The task is to find the strain along [001] under uniaxial stress at which the uniaxial stress of HfTi7O16 (P1) reaches -1.47 GPa, within 0.30 GPa. Calculations with PBEsol in VASP answer it. The search is limited to -2, -1, +1 and +2 %. Runs cannot be made at any other setting.

The search starts at -2 %. The result is -3.13 GPa.

So far the result is too low. Since more stretching needs more tensile stress, the search moves to -1 %. That run gives -1.58 GPa. This lies within the tolerance. The search took two runs.